The search concerned 12 crystals of space group Pmna. A net spin moment per atom of 0.244 μB, with a tolerance of 0.050 μB, was to be found, and the candidates were calculated one at a time at the PBE+U level with VASP 6.6.1. The candidates are listed below together with their volume per atom, taken from earlier calculations.

| candidate | volume per atom (Å³) |
|---|---|
| V5AgO8 | 11.86 |
| NaCrGa4O8 | 10.80 |
| NaMn2Ga3O8 | 11.23 |
| Cr5AgO8 | 11.37 |
| FeAs2O6 | 17.62 |
| Cr2Ga3AgO8 | 11.33 |
| LiCo5O8 | 9.42 |
| Cr5TlO8 | 12.01 |
| NaMn5O8 | 11.53 |
| Fe5AgO8 | 11.46 |
| LiGa3Co2O8 | 9.74 |
| NaGa3Co2O8 | 10.75 |

Since, for crystals of space group Pmna, a larger volume per atom has mostly been accompanied by a larger net spin moment per atom in earlier results, candidates are chosen with this in view. The first candidate was Fe5AgO8, for which a net spin moment per atom of 0.357 μB was obtained. The value exceeds the target. Accordingly, NaCrGa4O8, whose volume per atom is smaller at 10.80 Å³, was calculated next and yielded 0.214 μB. The target of 0.244 μB is thus met within the tolerance, and the search is concluded after two runs.